The task is to find the biaxial strain in the (001) plane that brings the mean nearest-neighbour distance of SiGe (zinc blende) to 2.395 Å, within 0.001 Å. Each run is a calculation with Tersoff in LAMMPS. Only the settings -1.5, -1, -0.5 and 0 % can be computed. Values between them are not available.

At 0 %, the starting point, the value is 2.400 Å. So far the result is too high. It is known that stretching a crystal usually moves its atoms apart. The search therefore moves to -0.5 %. The value there is 2.395 Å. The result is close enough to 2.395 Å. The search is complete after two runs.